The question is at which biaxial strain in the (0001) plane the volume per atom of Ba2Cu2SbP (P-6m2) equals 25.678 Å³, to within 0.040 Å³. It is answered by PET-OMAD-S calculations carried out in UPET 0.3.1. Runs are available only at the following settings: 0, +1, +2 and +3 %.

The initial calculation at 0 % yields 25.437 Å³.
Because stretching a crystal usually gives it more volume, and the value obtained so far is too low, the search moves to +1 %. This run gives 25.652 Å³.
The result agrees with the target of 25.678 Å³ within the tolerance. The search is complete after two runs.